A crystal with the wanted Fermi velocity among crystals of space group C2/m

Target: a Fermi velocity of 2.78 ×10⁵ m/s, within 0.20 ×10⁵ m/s, for one of 11 crystals of space group C2/m. Calculations are done one at a time with PBEsol in Quantum ESPRESSO 7.5.

Listed here: volume per atom for every candidate, taken from earlier calculations.

```
candidate  volume per atom (Å³)
NiPd                       12.6
BaSb2                      35.3
AgPt2Ir                    15.1
Co2NiPt                    11.7
NiPtRu2                    13.1
Pd2RhIr                    14.1
NiAu                       13.7
Au                         17.0
Cu2AgIr                    13.6
CoPd                       12.7
Al3Ni                      13.9
```

For crystals of space group C2/m, earlier results link a larger volume per atom with a higher Fermi velocity in most cases. Candidates are picked with this in mind.

1. For Pd2RhIr, taken first, the Fermi velocity is 3.42 ×10⁵ m/s.
2. The result is above target. Next comes CoPd, whose volume per atom is smaller at 12.7 Å³, and it gives 2.80 ×10⁵ m/s.

This is the crystal that was looked for, so the search stops here.